For Sn3Te2Se (P-3m1), which strain along [0001] under uniaxial stress gives a uniaxial stress of -0.319 GPa, within 0.040 GPa? I find out by running AM05 calculations in SIESTA 5.4.2. You can choose among -1, -0.5, +0.5 and +1 %, since these are the settings at which runs can be done.

Starting at -1 %, I obtain -0.435 GPa.

The value so far is too low. Since more stretching needs more tensile stress, I know which side to search on, and I try -0.5 % next. It gives -0.228 GPa. The target of -0.319 GPa falls between the results of the neighbouring settings -1 % and -0.5 %, and neither lies within the tolerance. So I end without a match and note -0.5 % as the closest, with -0.228 GPa. Drawing a straight line between the two results, I estimate about -0.72 %.